Selecting from films that contain carbon by work function

We seek, among 10 films that contain carbon, a crystal with a work function of 4.172 eV. A deviation of 0.030 eV is accepted. Each candidate is calculated separately with LDA, using the unnamed plane-wave code. The mean nearest-neighbour distance of each candidate is known from earlier calculations. The values are listed below.

\begin{tabular}{lrrr}
\hline
candidate & crystal structure & film & mean nearest-neighbour distance (Å) \\
\hline
Ta2Nb4C3(110) & C2/m & 11.9 Å & 2.12 \\
TaNbC2(11-20) & P-6m2 & 9.0 Å & 2.14 \\
TiWC2(11-20) & R-3m & 4.5 Å & 2.07 \\
SiGe2C(11-20) & R3m & 5.3 Å & 1.99 \\
TiTaNbC3(11-20) & P3m1 & 7.7 Å & 2.10 \\
TiTa3C3(11-20) & R3m & 6.1 Å & 2.04 \\
Nb2CN(10-10) & R-3m & 4.5 Å & 2.02 \\
Si4Ge3C(010) & Cm & 9.2 Å & 2.11 \\
MoSiC2(11-20) & P6\_3mc & 4.6 Å & 1.85 \\
Ti6C5N(010) & C2/m & 9.0 Å & 2.05 \\
\hline
\end{tabular}

We draw on earlier results for films that contain carbon. In these, a larger mean nearest-neighbour distance usually comes with a smaller work function. The search is guided accordingly.

First, Ti6C5N(010) is calculated. Its work function is 4.327 eV. This is too high. The next candidate should have a larger mean nearest-neighbour distance. We take TiWC2(11-20), with a mean nearest-neighbour distance of 2.07 Å. It gives 4.546 eV. Against expectation, TiWC2(11-20) moved away from the target. The mean nearest-neighbour distance is a useful guide, but not a complete one. We proceed. To bring the result down, we choose TaNbC2(11-20), whose mean nearest-neighbour distance is larger at 2.14 Å. The calculation gives 4.201 eV. The result matches the target of 4.172 eV. This crystal is the one sought.